The target was a density of 6.273 g/cm³ for HfS2 (CdI2 type), with a tolerance of 0.090 g/cm³, and the setting to find was the share of S replaced by Te. All runs used rVV10 in the unnamed code. I was limited to runs at 0, 25, 62.5, 87.5 and 100 %, so no intermediate settings were tried.

The first run, at 0 %, gave 5.912 g/cm³. The result from the first run, made at an end setting, was too low. Because no setting existed past that end, the search could only continue in one direction, and 62.5 % gave 6.994 g/cm³. A linear estimate from the previous two points gave about 21 %. I ran the nearest available setting, 25 %, which gave 6.335 g/cm³. With that run inside the tolerance, the search was complete after three runs.